The share of Nb replaced by W at which NbC (rock salt) reaches a target lattice parameter a

At which share of Nb replaced by W does the lattice parameter a of NbC (rock salt) come to 4.5270 Å, within 0.0070 Å? Calculations with RPBE in VASP 6.6.1 are used to answer this. Calculations are available only at the following settings: 0, 37.5, 50, 87.5 and 100 %.

A first calculation at 50 % gives 4.4536 Å.

Too low so far. To find out which way to move, a second run is made at 100 %, and it yields 4.3938 Å.

Reversing direction, the next run is made at 37.5 %, and gives 4.4708 Å.

The last step went the right way but not far enough, so the next run is at 0 %. It gives 4.5247 Å.

The result agrees with the target of 4.5270 Å within the tolerance, so the search stops here.